## Selection among crystals that contain niobium by density of states near the Fermi level

This section searches 10 crystals that contain niobium for a density of states near the Fermi level of 0.802 states/eV per atom within 0.030 states/eV per atom, calculating one candidate at a time with WC in Quantum ESPRESSO. The table below gives the known mean atomic mass of every candidate.

| candidate | mean atomic mass (u) |
|---|---|
| NbWSiC (P3m1) | 79.21 |
| NbAl3 (I4/mmm) | 43.46 |
| Nb3Sn (Cu3Au type) | 99.36 |
| NbTe (NiAs type) | 110.25 |
| NbRh (P4/mmm) | 97.91 |
| NbN (WC type) | 53.46 |
| TaNbCN (P-6m2) | 74.97 |
| TaNb3C4 (Pm-3m) | 63.46 |
| ZrNbN2 (P-6m2) | 53.04 |
| TaNbN (P4/nmm) | 95.95 |

The selection relies on a trend found earlier for crystals that contain niobium: a higher mean atomic mass mostly accompanies a higher density of states near the Fermi level. The search begins with NbAl3. Its density of states near the Fermi level is 0.134 states/eV per atom. The result falls short of the target. The next candidate is therefore Nb3Sn, whose mean atomic mass is higher at 99.36 u. Its result is 1.006 states/eV per atom. By a linear estimate, the target corresponds to a mean atomic mass of about 86.28 u. The candidate nearest to this, NbWSiC at 79.21 u, yields 0.669 states/eV per atom. Since the value is too low, the search moves to a higher mean atomic mass and takes TaNbN (95.95 u), which yields 0.552 states/eV per atom. Against the expected tendency, TaNbN lies further from the target than the previous candidate. The mean atomic mass is thus not the only factor, and the search goes on. Being below the target, the result points to a crystal with a higher mean atomic mass. For NbRh, with 97.91 u, the calculation gives 0.816 states/eV per atom. This is the crystal that was looked for, and the search stops here.